On the pressure required for a given volume per atom of KF (rock salt)

The task is to find the pressure at which the volume per atom of KF (rock salt) reaches 15.417 Å³, within 0.200 Å³. This is answered by calculations with r2SCAN in VASP. Calculations can be carried out only at the following settings: 0, 4, 8 and 12 GPa.

The search begins at 0 GPa, where the result is 18.783 Å³. The result so far is too high, and since pressure lowers the volume per atom, the setting 8 GPa is the appropriate next step. It gives 16.140 Å³.

Taking the last two runs and assuming a straight line, the target is expected near 10.2 GPa. The nearest possible setting is 12 GPa, and it gives 15.361 Å³. This is within the tolerance, and the search ends here.